Finding the biaxial strain in the (100) plane that gives Hf2TiCrN4 (P2/m) its wanted volume per atom

The task: find the biaxial strain in the (100) plane that gives Hf2TiCrN4 (P2/m) a volume per atom of 10.613 Å³, within 0.030 Å³. We use MACE-MPA-0 in MACE 0.3.16. The available runs use -1.5, 0, +1.5 and +3 %, and nothing lies in between.

The search begins at 0 %, which gives 10.418 Å³. So far the value is too low. We know that stretching a crystal usually gives it more volume. This points to +3 % as the next setting, and it yields 10.814 Å³. From a straight line through the last two points, the target lies at about +1.5 %. The nearest setting, +1.5 %, gives 10.612 Å³. The result falls within the tolerance, which completes the search.

The table below lists every run described above, in the order in which we make them.

| strain (%) | volume per atom (Å³) |
|---|---|
| 0 | 10.418 |
| 3 | 10.814 |
| 1.5 | 10.612 |